The task is to find, among 10 rhenium-doped crystals that contain sulfur, one with a substitution energy of 1.775 eV, within 0.040 eV. Candidates are calculated one by one with PBE+D3(BJ) in VASP 6.6.1.

We start from known values. Earlier calculations give the following change in volume per atom for the candidates:

| candidate | crystal structure | defect | change in volume (%) |
|---|---|---|---|
| WMoS4 | P-6m2 | Re-doped, cell of 24 atoms | -0.5 |
| W3MoSe7S | P3m1 | Re-doped, cell of 36 atoms | -0.7 |
| Mo4SeS7 | Pm | Re-doped, cell of 24 atoms | -0.7 |
| Mo4Te3Se2S3 | P3m1 | Re-doped, cell of 36 atoms | -0.6 |
| Mo2TeS3 | P3m1 | Re-doped, cell of 24 atoms | 0.2 |
| TaMoSe2S2 | P-6m2 | Re-doped, cell of 24 atoms | -1.5 |
| MoSeS | P-3m1 | Re-doped, −3% biaxial strain in the (0001) plane, cell of 24 atoms | -0.4 |
| VW2MoS8 | Pmm2 | Re-doped, cell of 24 atoms | -2.0 |
| TaMoS4 | P-6m2 | Re-doped, −1.2% biaxial strain in the (0001) plane, cell of 24 atoms | -1.5 |
| W2SeS3 | Pmm2 | Re-doped, cell of 24 atoms | -0.3 |

Earlier data on rhenium-doped crystals that contain sulfur help here. Those with a larger change in volume per atom tend to have a higher substitution energy. So the change in volume per atom points to the next candidate. The search begins with Re-doped VW2MoS8, whose substitution energy is 0.995 eV. Since the result is too low, the next candidate has a larger change in volume per atom. This is Re-doped W3MoSe7S, with -0.7 %. Its result: 1.365 eV. The last result is too low. So a crystal with a larger change in volume per atom is next: Re-doped Mo2TeS3, with 0.2 %. It gives 1.802 eV. That is close enough to 1.775 eV. This crystal is the answer.